## Selecting, from crystals that contain yttrium, a crystal of given effective hole mass

Among 9 crystals that contain yttrium, one with an effective hole mass of 1.60 mₑ within 0.05 mₑ is sought. Candidates are calculated one after the other with r2SCAN using VASP 6.6.1.

Previous calculations have established the band gap of each candidate. The table below presents these values.

| candidate | structure | band gap (eV) |
|---|---|---|
| La3Y3Ta2O14 | C2 | 4.112 |
| La2YSc3O9 | P4/mmm | 3.099 |
| NaYSn2O6 | P4/mmm | 2.462 |
| Y2GaInS6 | P-6m2 | 0.685 |
| Y2ScInN4 | R3m | 1.234 |
| YNbO4 | P2_1 | 3.142 |
| Y3Sc2InN6 | P-3m1 | 0.883 |
| YScBN3 | Pm | 1.281 |
| Lu2YSc3O9 | P3m1 | 3.843 |

For crystals that contain yttrium, previous results suggest that the band gap and the effective hole mass tend to rise together: those with a larger band gap mostly have a larger effective hole mass. This serves as a guide in the present search. The search begins with YScBN3, for which the calculation gives 1.13 mₑ. Since the result falls short of the target, the next candidate is chosen with a larger band gap. This is NaYSn2O6, with a band gap of 2.462 eV, and its calculation yields 1.62 mₑ. The deviation from the target lies within the tolerance. This crystal is accordingly the one sought, found after two runs.